Calculations with PET-OMat-S+D3(BJ) in UPET 0.3.1 are used to find the share of Cl replaced by Br at which YTaCl8 (P2) has a mean nearest-neighbour distance of 2.418 Å, within 0.008 Å. Only the settings 0, 25, 62.5, 87.5 and 100 % are supported for runs.

The search starts at 100 %, where the result is 2.552 Å.

With the first run at an end of the range and its value too high, only one direction is left to explore. The workflow continues with 62.5 %: 2.486 Å.

From the last two runs, a linear estimate places the target at about 24 %. At 25 %, the nearest setting available, the result is 2.420 Å.

This value is close enough to the target, and the search stops here.